Search among crystals of space group P3m1 for a specified density

Calculations with PBE+D3(BJ) in VASP were performed for one candidate at a time, in order to identify among 12 crystals of space group P3m1 one whose density is 9.53 g/cm³, within 0.20 g/cm³.

The following table gives the known mean atomic mass of every candidate.

| candidate | mean atomic mass (u) |
|---|---|
| Ti4Te3Se3S2 | 72.9 |
| AlIn2Te2S2 | 82.3 |
| HfSnS4 | 70.9 |
| Bi8TeSe3 | 169.7 |
| Sn3TeSe5 | 97.6 |
| W2Mo2TeSe7 | 103.3 |
| Re2Mo2Se7S | 95.8 |
| In3Ag7 | 110.0 |
| Hf3Ta2Se4S6 | 93.7 |
| Mg2Cd2TeS3 | 62.2 |
| ReMoSe3S | 91.9 |
| PtSn2Se2S4 | 79.9 |

Earlier results for crystals of space group P3m1 show that those with a higher mean atomic mass mostly have a higher density. This relation was used to guide the choice of candidates.

A value of 7.31 g/cm³ was obtained for the first candidate, Hf3Ta2Se4S6.

Too low a result led to the choice of a crystal with a higher mean atomic mass, namely In3Ag7 (110.0 u), which yielded 9.53 g/cm³.

The search was accordingly concluded, this crystal being the one that was looked for.